Selection from crystals that contain germanium on the basis of effective hole mass

Which of 11 crystals that contain germanium has an effective hole mass of 2.862 mₑ, within 0.090 mₑ, was determined by calculating the effective hole mass of the candidates one by one with PBEsol in VASP. Prior to these calculations, all structures were relaxed at the PBE level.

Below, the minimum direct gap known from earlier calculations is tabulated for each of the candidates.

| candidate | structure | minimum direct gap (eV) |
|---|---|---|
| HfGeSn2O8 | Imm2 | 1.38 |
| Zr2HfGeO8 | Imm2 | 2.03 |
| Si2Ge | C2/c | 0.39 |
| InCuGeS4 | I-4 | 1.05 |
| Si3Ge3N8 | R-3m | 2.60 |
| ZrHfGe2O8 | Pmmm | 0.88 |
| Si3Ge2O10 | C2 | 4.39 |
| GeO2 | P4_12_12 | 3.04 |
| SiGeO4 | C222_1 | 3.98 |
| Zr3Ge3N8 | R3 | 1.22 |
| Si2GeSnO8 | Cmmm | 2.15 |

Candidates were selected with the help of earlier results for crystals that contain germanium, which show that a larger minimum direct gap mostly coincides with a larger effective hole mass. The search was started with HfGeSn2O8, giving 1.572 mₑ. A crystal with a larger minimum direct gap was required, since the result was too low. For GeO2, with 3.04 eV, the calculation yielded 2.857 mₑ. This crystal matches the target of 2.862 mₑ within the tolerance and was accordingly taken as the result of the search.